### Matching a wanted volume per atom within crystals that contain germanium

Which of 12 crystals that contain germanium has a volume per atom of 31.74 Å³, within 0.60 Å³? I worked through them one at a time with TPSS calculations in VASP.

The mean atomic mass is already known for every candidate, as listed below.

```
candidate,mean atomic mass (u)
BaGeF6 (R-3m),40.5
ZrGeO4 (P-4m2),38.0
Ca6GeSnO2 (Fm-3m),46.4
KGeSb (P6_3mc),77.8
HfTiGe2O6 (Fm-3m),46.8
TiNbSi2Ge2 (F222),57.0
ZnGeN2 (P3m1),41.5
VWGe2 (Pmm2),95.0
PtGe2 (Pnnm),113.4
Si4GeSn3 (P2),67.6
Si3Ge (P3m1),39.2
Si3GeC2 (P6_3mc),30.2
```

Earlier results for crystals that contain germanium suggest that the volume per atom is mostly larger when the mean atomic mass is higher. That guided my choice.

The first candidate is Si3Ge, and its volume per atom comes out as 20.64 Å³. That is too low. The next candidate has a higher mean atomic mass. It is KGeSb, at 77.8 u, and it gives 31.79 Å³. So this crystal is the answer, after two runs.